At which share of Se replaced by As does the lattice parameter a of PtSn2Se5S (Cm) come to 6.51 Å, within 0.01 Å? This is determined with PBE+D3(BJ) in VASP 6.6.1. Computations were restricted to 0, 6.67, 10 and 20 %.

At 10 %, the first run yields 6.59 Å. The result is above the target. To find the direction, a second run is made at 20 %, which gives 6.65 Å.

Since the last step went the wrong way, 6.67 %, on the other side, comes next and gives 6.56 Å. Since the last step fell short, the run at 0 %, further in the same direction, follows and gives 6.51 Å. The result matches the target of 6.51 Å within tolerance, and no further runs are needed.